**Which of the crystals that contain zinc has the wanted band gap**

This section describes a search among 13 crystals that contain zinc for a band gap of 3.4 eV, allowing 0.1 eV. Candidates are calculated one at a time with PBE+D3 in GPAW. As a starting point, earlier calculations supply the formation energy of each candidate, summarised below.

```
candidate    structure  formation energy (eV/atom)
Zn4Te2SeS        P-42m                       -0.57
Zn4SeS3          P-43m                       -0.84
ZnCdTe2           P3m1                       -0.41
Zn3CdTe2Se2       Cmm2                       -0.53
ZnSiN2            P3m1                       -0.50
ZnSiN2             R3m                       -0.51
ZnAg         CsCl type                       -0.14
Mg3ZnS4         P4/mmm                       -1.32
Zn3CdTe2SeS         Cm                       -0.55
ZnPbTe2           P3m1                       -0.28
ZnHg3S4          P-43m                       -0.39
Li2ZnSiGeO6         P2                       -2.04
MgZnPI            P3m1                       -0.51
```

The search is guided by a trend seen in earlier results for crystals that contain zinc, namely that those with a higher formation energy mostly have a smaller band gap.

1. Starting with Zn3CdTe2SeS, we obtain a band gap of 0.8 eV.
2. Since the value is too low, we choose Li2ZnSiGeO6, which has a lower formation energy of -2.04 eV/atom. The calculation yields 3.4 eV.

This is close enough to the target of 3.4 eV, so this is the crystal we set out to find.